Which of 10 crystals that contain tin has a band gap of 0.500 eV, within 0.070 eV? I calculated the band gap with HSE06@PBE in GPAW 26.7.0, one candidate at a time. Before these calculations, I had relaxed the crystal structures with rev-vdW-DF2.

Here is the mean atomic mass of each candidate, known in advance:

```
candidate          mean atomic mass (u)
Sn2PF (Pmn2_1)                       72
GeSn3O4 (P2_1)                       62
CdSn3S4 (C2/m)                       75
Sn6SeS5 (Amm2)                       79
Sn2OF2 (C2/m)                        58
ZnSn7O8 (Cm)                         64
ZnSn3O4 (Cm)                         61
CdSnS2 (P-6m2)                       74
SnO (Pbcm)                           67
Ge3SnSe2S2 (Imm2)                    70
```

In earlier results for crystals that contain tin, a higher mean atomic mass is mostly paired with a smaller band gap. I used that pattern to decide which candidate to try.

I started with Ge3SnSe2S2, which gives 0.580 eV. Since the value is too high, I chose CdSnS2, with a mean atomic mass of 74 u, which is higher. The result is 0.926 eV. With CdSnS2, the value went the wrong way despite the rule of thumb. Clearly the mean atomic mass is not the whole story, and the search continues. Since the value is too high, I chose Sn6SeS5, with a mean atomic mass of 79 u, which is higher. The result is 0.535 eV. That meets the target of 0.500 eV, so this crystal is the one.